### How the shear strain between [100] and [001] must be set to reach the wanted minimum direct gap in AlGaSbP (I2_12_12_1)

Task: determine the shear strain between [100] and [001] for which the minimum direct gap of AlGaSbP (I2_12_12_1) equals 1.510 eV to within 0.007 eV, using PBE0@PBE calculations in GPAW. All structures were first relaxed using PBE. Only 0, +1.8, +3.6 and +5.4 % may be used as settings for the runs.

At 0 % the result is 1.646 eV. The first run, at the outermost setting, gave a value that is too high. With that, the search can only move in one direction. Next comes +1.8 %, with a result of 1.628 eV. Right direction, but not far enough. The next run, at +3.6 %, gives 1.578 eV. A linear estimate from the last two runs puts the target near +6.0 %. We take the closest setting, +5.4 %, and obtain 1.506 eV. This falls within the tolerance, which ends the search.